Screening crystals that contain aluminium by band gap

Which of 12 crystals that contain aluminium had a band gap of 1.048 eV, within 0.100 eV? We calculated one candidate after another with PBEsol+D3(BJ) in SIESTA 5.4.2. The structures had been relaxed beforehand with PBEsol.

Below is the mean atomic mass of each candidate, which was known before the search.

| candidate | mean atomic mass (u) |
|---|---|
| Al2GaAs3 (Cc) | 58.08 |
| GaAlAs2 (P-4m2) | 61.64 |
| AlGa5N6 (P3m1) | 38.30 |
| Al2GaN3 (Cmc2_1) | 27.62 |
| Al2SbP (R3m) | 51.67 |
| Al3InAs2P2 (Pmm2) | 50.94 |
| AlGaIn2N4 (Cm) | 47.80 |
| Na3AlGeSe (Ima2) | 41.26 |
| Al2GaInO6 (R3) | 33.45 |
| InAlN2 (Pna2_1) | 42.45 |
| K4AlCuF8 (C2/m) | 28.49 |
| MgAl2C2 (P-3m1) | 20.46 |

We relied on a trend seen earlier for crystals that contain aluminium, where those with a higher mean atomic mass mostly had a smaller band gap.

The first candidate was Al2GaN3, with a band gap of 3.421 eV. To bring the value down, we picked Al2GaAs3, with a higher mean atomic mass of 58.08 u, and obtained 1.431 eV. The value exceeded the target, so we moved to a higher mean atomic mass and took GaAlAs2 (61.64 u), which gave 1.100 eV. It met the target of 1.048 eV, so no further crystals were examined.